### Search over shear strain between [110] and [001] for a chosen mean nearest-neighbour distance of TiVO4 (I-4m2)

Question: at which shear strain between [110] and [001] does the mean nearest-neighbour distance of TiVO4 (I-4m2) reach 1.906 Å, within 0.001 Å? I answer it with PBE calculations in Quantum ESPRESSO. My calculations are restricted to 0, +2.25, +4.5 and +6.75 %, so the answer has to come from those runs.

The first setting I try is 0 %. Result: 1.928 Å.

With the first run at an end of the range and its value too high, only settings on one side remain. I tried +2.25 % and got 1.921 Å.

From a straight line through the last two runs the target should lie at about +7.1 %. At +6.75 %, the closest I can use, I get 1.901 Å.

The target is bracketed by +2.25 % and +6.75 %. Next run at +4.5 %: 1.906 Å.

Close enough to 1.906 Å. I stop the search after four runs.